The aim is to find the strain along [100] under uniaxial stress at which BaSrHf2O6 (Cmmm) has a volume per atom of 14.358 Å³, to within 0.010 Å³. The runs use MACE-MPA-0 in MACE. We can only run the calculations at -1.5, -0.75, 0, +0.75 and +1.5 %.

The first run, at 0 %, gives 14.492 Å³.

Because stretching a crystal usually gives it more volume and the current value is too high, the next setting to try is -0.75 %. This yields 14.428 Å³.

Following a straight line through the two latest results, the target should lie near -1.57 %. The run at -1.5 %, the nearest setting, gives 14.364 Å³.

The result matches the target within the tolerance, so we stop here.